Let's find a crystal among 11 crystals of 5 elements whose band gap is 1.6 eV, within 0.1 eV. We run the unnamed code with r2SCAN+SOC on one candidate at a time.

Each candidate's mean nearest-neighbour distance is already known from earlier calculations, and the table collects them:

```
candidate      structure  mean nearest-neighbour distance (Å)
BeCu2SiSeS3           Cm                                 2.19
ZnCu2SiSe2S2          C2                                 2.25
Sr2Ti2Sb2OF2      I4/mmm                                 2.42
MgZnSi2Sb2As2         C2                                 2.48
MgCuAgSiSe4          I-4                                 2.39
ZnAg2SiSe2S2          C2                                 2.30
ZnCu2SiSeS3           Cm                                 2.23
ZnCu2PbSe2S2        Fmm2                                 2.37
Cd2SiGeAs2P2          C2                                 2.38
Ti2V2Si4As3P        I4mm                                 2.53
Zn3In3As2PTe3         Cm                                 2.50
```

Earlier results give a useful rule for crystals of 5 elements: where the mean nearest-neighbour distance is larger, the band gap is mostly smaller. We let this guide the choice.

Starting with ZnCu2SiSe2S2, the band gap is 1.2 eV.

With the value below the target, BeCu2SiSeS3 is tried next for its smaller mean nearest-neighbour distance of 2.19 Å. The result is 1.6 eV.

That settles it: this is the crystal we were looking for, found after two runs.